**Finding a crystal with a set maximum lasting d-shell moment among crystals of four elements**

I search 11 crystals of four elements for a maximum lasting d-shell moment of 0.113 μB ± 0.010 μB, calculating one candidate after another with PBEsol+DMFT in w2dynamics 1.1.5 on the bands of Quantum ESPRESSO 7.5. The geometries come from an earlier relaxation with r2SCAN. The DMFT results are for the paramagnetic state at 600 K. Earlier calculations supply the following maximum instantaneous d-shell moments for the candidates.

| candidate | structure | max. instantaneous moment of a d shell (μB) |
|---|---|---|
| Ti2Pd3MoGe3 | Amm2 | 1.84 |
| Ti2Ta2CN | P3m1 | 1.56 |
| ZrHfTiN3 | P3m1 | 1.43 |
| HfTaV2Ge2 | P4mm | 1.82 |
| NbW2CN2 | Cm | 1.59 |
| MnCoRhGe | F-43m | 3.82 |
| TiTaAlC | P6_3mc | 1.55 |
| TiAlMo2C2 | P6_3/mmc | 1.74 |
| NiAuSnSb | P3m1 | 0.95 |
| Mg2CrMoN4 | P-3m1 | 1.87 |
| Zr3Ti3SiGe2 | P-62m | 1.63 |

For crystals of four elements, earlier results show maximum instantaneous d-shell moment and maximum lasting d-shell moment mostly rising together: a larger maximum instantaneous d-shell moment usually means a larger maximum lasting d-shell moment. I pick candidates accordingly.

The search begins with Ti2Pd3MoGe3, with a maximum lasting d-shell moment of 0.298 μB. That is too high, so I turn to a crystal with a smaller maximum instantaneous d-shell moment: TiAlMo2C2, at 1.74 μB. It gives 0.112 μB. At 0.112 μB, TiAlMo2C2 meets the target of 0.113 μB, after two runs.